## Finding the biaxial strain in the (001) plane that gives Zn4SiSn3P8 (C2) the density we want

We want the biaxial strain in the (001) plane at which the density of Zn4SiSn3P8 (C2) reaches 4.13 g/cm³, within 0.01 g/cm³, and we find it with PET-MAD-S 1.6 calculations in UPET. We can only run calculations at -1.2, 0, +1.2 and +2.4 %, so those are the settings we have to work with.

Our first try is at 0 %, and it comes out at 4.27 g/cm³. Right now we are too high. Here the physics helps: stretching a crystal usually lowers its density. That points us to +1.2 %, which gives 4.20 g/cm³. If we draw a straight line through the last two points, it reaches the target near +2.4 %. We run the closest available setting, +2.4 %, and get 4.13 g/cm³. We are within the tolerance now, so we can stop. In total it takes three runs.